Among 14 point defects in crystals that contain molybdenum, one with a maximum gap near the Fermi level of 0.52 eV, within 0.01 eV, is sought. The maximum gap near the Fermi level is calculated for one candidate at a time at the rev-vdW-DF2 level with Quantum ESPRESSO 7.5.

The distance to the site's neighbours of each candidate, as known from earlier calculations, is listed in the following table.

| candidate | crystal structure | defect | mean distance to neighbours (Å) |
|---|---|---|---|
| WMoS4 | Pmma | P-doped, cell of 24 atoms | 2.424 |
| Mo2Te2SeS | P3m1 | Ta-doped, cell of 24 atoms | 2.618 |
| WMoTe2S2 | P-6m2 | 12.5% I | 2.740 |
| WMoSe3S | P3m1 | Br-doped, cell of 36 atoms | 2.651 |
| WMo3S8 | Pmm2 | I-doped, cell of 24 atoms | 2.811 |
| WMoSe2S2 | P3m1 | Ta-doped, cell of 24 atoms | 2.506 |
| WMoTeSe3 | P3m1 | 5.56% I | 2.782 |
| Mo2TeSeS2 | P3m1 | Bi-doped, cell of 24 atoms | 2.860 |
| WMo2Se2S4 | P3m1 | As-doped, cell of 36 atoms | 2.549 |
| WMoTe2Se2 | P3m1 | V-doped, cell of 24 atoms | 2.598 |
| MoO3 | P2_1/m | W-doped, cell of 32 atoms | 1.852 |
| WMoTe3S | P3m1 | Se-doped, cell of 24 atoms | 2.537 |
| Mo2SeS3 | P-6m2 | Cl-doped, cell of 36 atoms | 2.479 |
| Mo4Te7S | P3m1 | Sb-doped, cell of 36 atoms | 2.874 |

In previous results for point defects in crystals that contain molybdenum, the distance to the site's neighbours and the maximum gap near the Fermi level tend to move in opposite directions, so a larger distance to the site's neighbours is taken to indicate a smaller maximum gap near the Fermi level when candidates are selected.

For W-doped MoO3, chosen as the starting candidate, the maximum gap near the Fermi level is found to be 1.73 eV.

The result lies above the target, and the next candidate is therefore Br-doped WMoSe3S, whose distance to the site's neighbours is larger at 2.651 Å. A value of 0.46 eV is obtained.

A linear estimate from the last two results puts the target near a distance to the site's neighbours of 2.613 Å. The nearest remaining candidate, Ta-doped Mo2Te2SeS, with 2.618 Å, yields 0.23 eV.

For Ta-doped Mo2Te2SeS, the deviation from the target increases rather than decreases, which shows that the distance to the site's neighbours is not all that matters. The search proceeds. As the result is too low, P-doped WMoS4 is calculated next, its distance to the site's neighbours of 2.424 Å being smaller. It yields 0.52 eV.

With this value, the target of 0.52 eV is reached, and this crystal was taken as the answer after four runs.